### Determination of the pressure at which NaCNO (R3m) attains a target minimum direct gap

The question addressed was at which pressure the minimum direct gap of NaCNO (R3m) attains 8.03 eV, within 0.01 eV. It was answered by G0W0@PBE calculations performed with VASP. All structures had been relaxed previously, using r2SCAN. Only the settings 0, 2.5, 5, 7.5 and 10 GPa can be used for the runs.

The first run, at 0 GPa, gave 7.90 eV. A value below the target was obtained in the first run, which used a setting at one end of the range. The search is therefore continued on the one remaining side, with 5 GPa. The result is 8.04 eV. This lies within the tolerance, and the search is ended.